Finding the pressure that gives BeSO4 (I-4) a prescribed lattice parameter a

Calculations with PET-OMAD-S in UPET are used to determine the pressure at which the lattice parameter a of BeSO4 (I-4) equals 4.32 Å, within 0.02 Å. Only a limited set of settings is available for the calculations, namely 0, 2, 4, 6 and 8 GPa.

The first run, at 2 GPa, gives 4.41 Å.

The next setting is fixed by the observation that pressure usually shortens the lattice parameters. As the present value is too high, the run is made at 6 GPa. It gives 4.21 Å.

A straight line through the last two runs reaches the target at about 3.8 GPa. The nearest available setting is 4 GPa, which gives 4.31 Å.

The target of 4.32 Å is thus met within the tolerance, and the search is complete after three runs.

In the table that follows, the runs are reproduced in the sequence in which they were carried out.

```
pressure (GPa)  a (Å)
2                4.41
6                4.21
4                4.31
```